The question is which of 12 films that contain gallium has a band gap of 2.119 eV, within 0.090 eV. I calculate the band gap for one candidate at a time with PBEsol in VASP 6.6.1. The table below lists the mean nearest-neighbour distance of each candidate, taken from earlier calculations.

```
candidate	crystal structure	film	mean nearest-neighbour distance (Å)
GaIn2P3(11-20)	P3m1	8.1 Å	2.43
La2MnGa6(111)	–	10 Å, Ga at the surface	2.63
GaFe3(0001)	P6_3/mmc	6.2 Å	2.48
GaNO4(100)	I-4	4.5 Å	1.42
GaInTeS2(010)	Imm2	7.5 Å	2.43
MgTa6Ga2C3(10-10)	–	8 Å, Mg at the surface	2.30
Ga2SiGeO7(010)	Cm	4.1 Å	1.76
Ga2Sn(001)	–	7 Å, Ga at the surface	3.04
GaIn4Sb5(100)	Imm2	9.1 Å	2.75
GaInAsN(11-20)	P3m1	3.6 Å	2.07
AlGa3AsP3(11-20)	R3m	7.8 Å	2.35
GaAlN2(11-20)	P3m1	7.9 Å	1.86
```

I guide the choice by a trend seen in earlier results for films that contain gallium: those with a larger mean nearest-neighbour distance mostly have a smaller band gap. I begin with AlGa3AsP3(11-20) and obtain a band gap of 1.089 eV. The last value is too low. I continue with GaAlN2(11-20), whose mean nearest-neighbour distance of 1.86 Å is smaller, and get 2.133 eV. This is the crystal sought. The search is complete.